Here we ask which of 11 crystals that contain aluminium comes within 0.08 eV of a minimum direct gap of 6.15 eV. Calculations with mBEEF in VASP are run for one candidate after another.

Earlier calculations give us a starting point: the formation energy of each candidate, shown in the table below.

| candidate | structure | formation energy (eV/atom) |
|---|---|---|
| Al2GaP2N | Imm2 | −0.610 |
| MgHfAl2O6 | R3 | −3.356 |
| ZnAlPS | R3m | −0.842 |
| AlAuS2 | P6_3/mmc | −0.835 |
| Al2HgTe4 | P-42m | −0.487 |
| Al2GaAsP2 | Imm2 | −0.639 |
| Al4CN2O | I-42m | −1.538 |
| Al2CO | P-4m2 | −1.467 |
| AlSe | Pnnm | −0.764 |
| ScAlIn2N4 | P2/m | −0.639 |
| AlIn3N4 | P-43m | −0.360 |

Earlier results for crystals that contain aluminium show that those with a higher formation energy mostly have a smaller minimum direct gap. We use this to guide the choice among the candidates.

We begin with Al2HgTe4, which gives 1.10 eV. That is too low, so next we take a crystal with a lower formation energy: Al4CN2O, whose formation energy is −1.538 eV/atom. It gives 3.21 eV. A straight line through the last two results puts the target at a formation energy of about −3.002 eV/atom. Of the candidates left, MgHfAl2O6 comes nearest (−3.356 eV/atom), and it gives 6.13 eV. This crystal matches the target of 6.15 eV, so the search ends after three runs.